### Finding the thickness of a film with (010) faces that gives SrW2O6 (C2/m) a target mean nearest-neighbour distance

Using the unnamed code at the HSE06 level, we search for the thickness of a film with (010) faces that brings the mean nearest-neighbour distance of SrW2O6 (C2/m) to 1.878 Å within 0.003 Å. We considered exclusively the values 4.4, 8.8, 13.2 and 17.6 Å.

Starting from 8.8 Å, the result is 1.908 Å. This is too high, and one run does not indicate the direction, so a second run at 17.6 Å follows. It gives 1.933 Å. Since the previous step moved away from the target, the search turns to 4.4 Å, yielding 1.877 Å. This lies within the tolerance of the target, so the search ends after three runs.